# Screening films with (110) faces that contain nickel for a target maximum atomic spin moment

This section searches 10 films with (110) faces that contain nickel for one with a maximum atomic spin moment of 2.92 μB, within 0.09 μB, calculating one candidate at a time with WC in FLEUR MaX-R8.1. Before these calculations, all structures had been relaxed with PBEsol. Known values of density of states near the Fermi level, from earlier calculations, are collected in the table below for all candidates.

| candidate | crystal structure | film | DOS within 0.2 eV of the Fermi level (states/eV per atom) |
|---|---|---|---|
| FeNi(110) | P4/mmm | 5.2 Å | 1.03 |
| Ni(110) | – | 7 Å, Ni at the surface | 1.74 |
| FeNiPt2(110) | – | 8 Å, Ni at the surface | 0.86 |
| Ni2Pt(110) | – | 7 Å, Pt at the surface | 1.77 |
| Al3Fe2Ni5(110) | – | 10 Å, Fe at the surface | 0.76 |
| NiPd(110) | – | 9 Å, Pd at the surface | 1.65 |
| MnNi2Sb(110) | Heusler | 6.3 Å | 0.71 |
| Ni5Pd3Pt2(110) | – | 9 Å, Pt at the surface | 1.63 |
| NiCu(110) | P4/mmm | 7.0 Å | 1.13 |
| NiAg(110) | – | 8 Å, Ag at the surface | 1.42 |

For films with (110) faces that contain nickel, earlier results point to a trend: a higher density of states near the Fermi level mostly comes with a smaller maximum atomic spin moment. The choice of candidates follows it. For NiPd(110), the first candidate, the result is 0.86 μB. This is too low, so a crystal with a lower density of states near the Fermi level comes next: FeNi(110), whose density of states near the Fermi level is 1.03 states/eV per atom. It gives 2.93 μB. With this crystal found, the search is complete after two runs.